Which biaxial strain in the (001) plane gives ZnO (zinc blende) a mean nearest-neighbour distance of 2.000 Å? We accept results within 0.001 Å. The calculations use GPAW 26.7.0 with PBE. The available settings are -1.2, 0, +1.2 and +2.4 %. Runs at any other setting are not possible.

We start at +1.2 %. The result is 2.005 Å. The last run gives a value that is too high. The next setting follows from the fact that stretching a crystal usually moves its atoms apart. It is -1.2 %, and it gives 1.997 Å. We draw a straight line through the last two results. It meets the target near -0.3 %. We run at 0 %, the closest setting, and get 2.001 Å. The result lies within the tolerance of the target value. We stop.